Question: which share of In replaced by Ga gives InSb (zinc blende) a lattice parameter a of 6.248 Å, within 0.010 Å? It is answered by runs with PET-OMat-S in UPET. Results can be obtained for 0, 37.5, 62.5, 87.5 and 100 %, and for no other settings.

At 100 %, the first run gives 6.216 Å.

Result of the first run: too low, at an extreme setting. That leaves the settings on one side only. Next: 87.5 %, which gives 6.272 Å.

The target of 6.248 Å lies between the results for 87.5 % and 100 %, which are neighbouring settings, but neither result is within the tolerance. The closest is 87.5 %, with 6.272 Å. A straight line between the two results reaches the target at about 93 %.